# Selecting a crystal by band gap from films that contain gallium

This search looks for a crystal with a band gap of 1.972 eV, within 0.070 eV, among 13 films that contain gallium. Each candidate in turn gets a PBEsol calculation in VASP. From earlier calculations, the mean nearest-neighbour distance of every candidate is already known:

```
candidate        crystal structure                     film  mean nearest-neighbour distance (Å)
GaInAsN(11-20)                P3m1                    3.7 Å                               2.0299
AlGa2P3(11-20)                P3m1                    5.8 Å                               2.3367
Ga2Pt2Ge(0001)                   –  10 Å, Ge at the surface                               2.5749
MgSc2Ga2(100)               P4/mbm                   14.5 Å                               2.7142
AlGa5P6(010)                    Cm                   11.5 Å                               2.3350
Al2Ga3P5(11-20)                R3m                    5.8 Å                               2.3375
Ga2InSb3(100)                I-4m2                    6.6 Å                               2.6898
GaBSb2(11-20)                 P3m1                    4.0 Å                               2.2961
AlGaInAu2(0001)                  –  13 Å, Al at the surface                               2.6115
GaB2N3(100)                   Imm2                    6.8 Å                               1.5809
AlGa2P2N(100)                 Imm2                    7.2 Å                               2.1093
AlGaHgO4(11-20)                R3m                    7.8 Å                               1.8736
Ga2AsN(100)                 Pmn2_1                    7.1 Å                               2.0352
```

The choice follows a trend in earlier results for films that contain gallium: where the mean nearest-neighbour distance is larger, the band gap is mostly smaller.

A calculation on AlGa2P3(11-20) opens the search and returns 0.352 eV.

Too low, so we turn to GaB2N3(100), whose mean nearest-neighbour distance of 1.5809 Å is smaller. It gives 2.015 eV.

The search therefore ends with this crystal as the one sought.